## Adjustment of the mean nearest-neighbour distance of Cs4Sb3P3 (Cm) by share of P replaced by As

At which share of P replaced by As does the mean nearest-neighbour distance of Cs4Sb3P3 (Cm) come to 3.0142 Å, to within 0.0070 Å? Calculations with PBE in VASP 6.6.1 are used to answer this. Calculations are available only at the following settings: 0, 33.3, 66.7 and 100 %.

At 100 %, the initial calculation yields 3.0824 Å. At the extreme setting used first, the value was too high. This leaves only the settings on one side to be tried. The run at 33.3 % gives 3.0096 Å. This value meets the target of 3.0142 Å within the tolerance, which concludes the search.